**Selection by minimum direct gap among crystals that contain nitrogen**

Of 11 crystals that contain nitrogen, the one whose minimum direct gap equals 4.076 eV to within 0.200 eV is to be identified. Calculations are done singly, with revTPSS using VASP. Structural relaxation was carried out separately, with PBE, before the present calculations.

The candidates and their known values of the mean atomic mass are listed below.

```json
[
  {"candidate": "Ti3Si3N8 (Pm)", "mean atomic mass (u)": 24.3},
  {"candidate": "Zr3Si3N8 (Pm)", "mean atomic mass (u)": 33.6},
  {"candidate": "ScInN2 (P-3m1)", "mean atomic mass (u)": 46.9},
  {"candidate": "Hf3Si3N8 (Pm)", "mean atomic mass (u)": 52.3},
  {"candidate": "Si3N4 (P6_3/m)", "mean atomic mass (u)": 20.0},
  {"candidate": "Al3As2N (I-4m2)", "mean atomic mass (u)": 40.8},
  {"candidate": "Mg3In2N4 (C2/c)", "mean atomic mass (u)": 39.8},
  {"candidate": "Si5GeN8 (Pm)", "mean atomic mass (u)": 23.2},
  {"candidate": "Al2InBN4 (P3m1)", "mean atomic mass (u)": 29.5},
  {"candidate": "Sc2GaN3 (P-3m1)", "mean atomic mass (u)": 33.6},
  {"candidate": "LuSbN2F2 (P-4m2)", "mean atomic mass (u)": 60.5}
]
```

Earlier results for crystals that contain nitrogen show that those with a higher mean atomic mass mostly have a smaller minimum direct gap. This trend guides the choice of candidates here. Starting with Si3N4, the result was 4.539 eV. The value lies above the target. The next calculation was for Ti3Si3N8, which has a higher mean atomic mass (24.3 u), and the result was 2.087 eV. Drawing a straight line through the previous two results pointed to a mean atomic mass of about 20.8 u. Among those left, Si5GeN8 (23.2 u) was closest. Its result was 4.183 eV. Si5GeN8 gives 4.183 eV, which satisfies the target of 4.076 eV. This concludes the search, which required three runs.